At which biaxial strain in the (001) plane does Pt4Ru (I4/mmm) attain an in-plane stress of 2.35 GPa within 0.50 GPa? I address this question with PBE in VASP. I could only run calculations at -1.5, -0.75, +0.75 and +1.5 %, so the answer is restricted to these settings.

My first run, at -1.5 %, gives -5.86 GPa. At this point my result was too low. It is known that more stretching needs more tensile stress, so the next setting I chose was +0.75 %, and it yielded 2.48 GPa.

This matches the target of 2.35 GPa within the tolerance, so I stopped the search after two runs. By interpolation between the runs, a value of exactly 2.35 GPa corresponds to roughly +0.715 %.